# Which of the crystals of space group P6_3 that contain oxygen comes closest to the target band gap

We set out to find which of 10 crystals of space group P6_3 that contain oxygen has a band gap of 3.69 eV, within 0.10 eV, calculating the band gap with r2SCAN in VASP for one candidate at a time. All calculations start from structures that had previously been relaxed with PBE. The mean atomic mass of every candidate is already known and is listed in the table below.

```
candidate,mean atomic mass (u)
AlI3O9,42
SiGeO4,27
LiAgSO4,30
RbAlSiO4,29
RbInSiO4,42
RbLiSO4,27
GaI3O9,46
NaLiSO4,18
CsLiSO4,34
KLiSO4,20
```

Among crystals of space group P6_3 that contain oxygen, a higher mean atomic mass has generally gone together with a smaller band gap in earlier results, so the search was steered accordingly.

A first calculation, for SiGeO4, yielded a band gap of 4.83 eV.

This is too high, so we turned next to a crystal with a higher mean atomic mass, namely CsLiSO4, whose mean atomic mass is 34 u. It gave 6.04 eV.

The result for CsLiSO4 moved away from the target, contrary to the rule of thumb, so the mean atomic mass is evidently not all that counts. We continued the search from there. Since the value lay above the target, the next candidate was GaI3O9, which has a higher mean atomic mass of 46 u, and its calculation returned 3.70 eV.

The search therefore stopped with this crystal as the one being looked for.